### Finding the biaxial strain in the (001) plane that gives Cd4Te2SeS (Pm) the wanted density

At which biaxial strain in the (001) plane does the density of Cd4Te2SeS (Pm) reach 5.508 g/cm³, within 0.010 g/cm³? We answer this with r2SCAN calculations in VASP 6.6.1. Only -2.4, -1.2, 0, +1.2 and +2.4 % are available as settings for the runs.

We begin with 0 %, which gives 5.452 g/cm³. With the value too low, we turn to -1.2 %, because stretching a crystal usually lowers its density. This run gives 5.514 g/cm³. That is within the tolerance, so no further runs are needed. Exactly 5.508 g/cm³ would come at about -1.08 %, by interpolation between the runs.